Target density across crystals that contain lithium

Among 10 crystals that contain lithium, one with a density of 9.921 g/cm³, within 0.200 g/cm³, is sought. Each candidate gets a separate PBEsol calculation in VASP 6.6.1.

Each candidate's mean atomic mass is known in advance and listed below.

```
candidate           mean atomic mass (u)
LiAgSnN2 (P-4m2)                      52
Li4NCl (R-3m)                         13
LiCu4Sb2P (P4/mmm)                    67
Li2Ga2CdSn (R3m)                      64
LiAu2N (P4/mmm)                      104
Na3LiC2O6 (Cm)                        16
Ba2LiReO6 (Fm-3m)                     56
LiNO3 (R3m)                           14
LiNi2Si (Heusler)                     38
NaLi7HfO6 (P1)                        23
```

In earlier results for crystals that contain lithium, those with a higher mean atomic mass mostly have a higher density. The choice of candidate follows this trend.

The first candidate is LiCu4Sb2P, with a density of 5.549 g/cm³.

Since the result lies below the target, LiAu2N comes next, with a higher mean atomic mass of 104 u. Its value is 9.993 g/cm³.

That matches the target of 9.921 g/cm³, so this is the crystal sought. The search ends after two runs.